## Locating a target band gap within crystals that contain magnesium

The search concerns which of 12 crystals that contain magnesium has a band gap of 3.6 eV to within 0.1 eV. Candidates are evaluated one by one using PBEsol in the unnamed plane-wave code.

For each candidate, the formation energy obtained in earlier calculations is summarised in the table below.

```
candidate              formation energy (eV/atom)
Mg2Zn2CdO5 (Imm2)                           -1.83
MgVSe2 (C2/m)                               -0.81
MgAgSn (half-Heusler)                       -0.20
MgAg2GeSe4 (I-4)                            -0.42
Mg2TaN3 (C2/m)                              -1.21
MgCdPb2N4 (I-4)                              0.32
Mg3Zn2O5 (C2/m)                             -2.21
MgHgSe2 (I-42d)                             -0.70
MgZnAlCuTe4 (I-4)                           -0.44
MgTiO3 (R-3)                                -3.04
MgZnCd2TeS3 (Pm)                            -0.77
SrMgOsO4 (I4mm)                             -1.78
```

Candidates are selected on the basis that, for crystals that contain magnesium, earlier results mostly link a higher formation energy with a smaller band gap.

A value of 0.0 eV is obtained for MgAgSn, the first candidate.

A lower formation energy is sought next because the value is too low, and Mg3Zn2O5, with a formation energy of -2.21 eV/atom, gives 2.7 eV.

A straight line through the last two results places the target at a formation energy of about -2.88 eV/atom. Of the remaining candidates, MgTiO3 (-3.04 eV/atom) lies closest and gives 3.6 eV.

This result is within the tolerance, so this crystal was identified as the one sought.